We want the share of Cl replaced by H at which KCl (rock salt) has an entropy at 298 K of 35.6 J/(K·mol of atoms), to within 0.5 J/(K·mol of atoms). The runs below use PBEsol in VASP. Keep in mind that the calculations are available at 0, 25, 50 and 75 % and at no other settings.

Starting at 0 %, we obtain 41.4 J/(K·mol of atoms).

Starting from an extreme setting, the first result was too high. Settings on that side are exhausted by definition, so we move inward to 50 %. The result there is 35.9 J/(K·mol of atoms).

That meets the target within the tolerance, which ends the search after two runs.